**A wanted mean nearest-neighbour distance for W2MoO9 (Cmmm), reached by changing the biaxial strain in the (100) plane**

This search looks for the biaxial strain in the (100) plane that gives W2MoO9 (Cmmm) a mean nearest-neighbour distance of 1.9094 Å, within 0.0020 Å. All runs use PBE in VASP. The available settings are -0.8, 0, +0.8 and +1.6 %. No others can be run.

The search starts at +1.6 %, which gives 1.9275 Å.

The value so far is too high. It is known that stretching a crystal usually moves its atoms apart. So the next setting is +0.8 %. It gives 1.9215 Å.

By a straight line through the last two results, the target lies near −0.81 %. −0.8 % is the closest setting available. It yields 1.9053 Å.

Bracketed by −0.8 % and +0.8 %. Next setting: 0 %, in between. Value: 1.9146 Å.

Result: no available setting fits. The target of 1.9094 Å falls between −0.8 % and 0 %. Neither result is within the tolerance. Best result: −0.8 %, with 1.9053 Å. A straight line between the two would hit the target near −0.45 %.